### Screening crystals that contain tin by mean nearest-neighbour distance: a guide for beginners

In this example we have 17 crystals that contain tin and want to find one whose mean nearest-neighbour distance is 1.925 Å, within 0.040 Å. The mean nearest-neighbour distance is calculated for one candidate at a time, using HSE06 in the unnamed plane-wave code.

For each candidate the mean atomic mass is known in advance, as the following table shows.

```
candidate      structure  mean atomic mass (u)
GeSn2Te3Se            Cm                   110
In2Au2SnSb         P-4m2                   144
SiSnAs2            I-42d                    74
InAuSn      half-Heusler                   144
VSnO4               Cmmm                    39
Pt7Sn              Fm-3m                   186
NiCu4Sn               C2                    72
SnPb3S4             C2/m                   109
ZnCuAgSnS4           I-4                    60
Ag2SnTe2Se        Cmc2_1                   111
CdSnO3               R-3                    56
SiSn              P6_3mc                    73
CdCu2SnS4          I-42m                    61
Au5Sn                R32                   184
VSnO4             Pmn2_1                    39
BaSn2          CdI2 type                   125
InAu4Sn2Sb        I4/mmm                   158
```

Earlier results for crystals that contain tin show that those with a higher mean atomic mass mostly have a larger mean nearest-neighbour distance as well, and we can use this to guide our choice. To get started, we calculate GeSn2Te3Se and obtain 2.837 Å. To bring the value down toward the target, we pick a crystal with a lower mean atomic mass, namely VSnO4 (Cmmm) with 39 u. It yields 1.936 Å. With this result we have found the crystal we were after, and no further calculations are needed. In total, the search for 1.925 Å took two runs.